Band gap of AlB3N4 (Imm2) as a function of pressure

Here the band gap of AlB3N4 (Imm2) should come out at 2.4 eV, within 0.1 eV. The unknown is the pressure. We search for it with PBE+D3(BJ) runs in the unnamed plane-wave code. Runs are only possible at 0, 2, 4 and 6 GPa.

The first run is at 4 GPa. It gives 1.8 eV.
This falls short of the target. One result alone does not show the direction, so the next run is at 0 GPa. It returns 2.3 eV.
This is within the tolerance, so the search ends.